**Finding the wanted transverse speed of sound among crystals of space group P-3m1**

This exercise looks for a transverse speed of sound of 2.17 km/s, within 0.04 km/s, among 10 crystals of space group P-3m1. Candidates are run one after the other with PET-MAD-S 1.6 in UPET. Each candidate's mean atomic mass is already available. The table lists it.

| candidate | mean atomic mass (u) |
|---|---|
| Cd2PbSe3 | 111.5 |
| Mg2CdAg3 | 80.8 |
| P3Se2S | 47.2 |
| CaPb2P2 | 103.3 |
| Ba2Ag2BiAs | 129.1 |
| Zr6CN5 | 52.4 |
| Sr3SeS2 | 67.7 |
| Mg2PbSe3 | 82.1 |
| SiGe5 | 65.2 |
| Ge2SnTe2Se | 99.7 |

Within crystals of space group P-3m1, earlier results show that the transverse speed of sound is mostly lower when the mean atomic mass is higher. Candidates are chosen with this in mind.

We start with SiGe5 and obtain a transverse speed of sound of 2.87 km/s. We need a lower value and therefore a higher mean atomic mass. The next candidate, Mg2PbSe3 (82.1 u), yields 2.45 km/s. A straight line through the last two results puts the target at a mean atomic mass of about 93.4 u. Of those left, Ge2SnTe2Se comes nearest (99.7 u), and it gives 2.17 km/s. This crystal meets the target of 2.17 km/s, and the search stops here.